### Solving for biaxial strain in the (001) plane: the density of ZnTe (zinc blende)

Which biaxial strain in the (001) plane yields a density of 5.400 g/cm³ (within 0.005 g/cm³) for ZnTe (zinc blende)? We answer with MACE-MPA-0 calculations in MACE. Runs are possible at -0.75, 0, +0.75 and +1.5 %, and at no other setting.

We start at 0 % and obtain 5.365 g/cm³. The current result is too low. We use the fact that stretching a crystal usually lowers its density and choose -0.75 % as the next setting. This run gives 5.398 g/cm³. The result meets the target 5.400 g/cm³ within the tolerance, and we stop here after two runs.